# Screening crystals that contain gallium for a target density

The question was which of 9 crystals that contain gallium had a density of 5.55 g/cm³, within 0.08 g/cm³. The density was calculated with PBE+D3(BJ) in VASP, one candidate at a time.

The mean atomic mass of each candidate was already known and is listed in the following table.

```
candidate,mean atomic mass (u)
VGaTe4 (P2/m),105.2
GaSbTeSe2 (C2/m),95.4
NbGaSe2S2 (P2/m),64.1
GaTeCl (Pnnm),77.6
Ga3In5Se5S3 (Pm),79.6
GaSbP2 (P3m1),63.4
GaH4NF4 (I4/mcm),16.4
GaInSe3 (R3m),84.3
GaP (zinc blende),50.3
```

Earlier results for crystals that contain gallium had shown that those with a higher mean atomic mass mostly had a higher density, and this guided the choice. The first crystal calculated was VGaTe4. Its density came out at 6.83 g/cm³. The value lay above the target. The next candidate therefore had a lower mean atomic mass: Ga3In5Se5S3, with 79.6 u, which gave 5.01 g/cm³. A straight line through the two most recent results met the target at a mean atomic mass of about 87.2 u. Since GaInSe3 came nearest with 84.3 u, it was taken next and gave 5.50 g/cm³. With this, the crystal in question had been found, and the search concluded.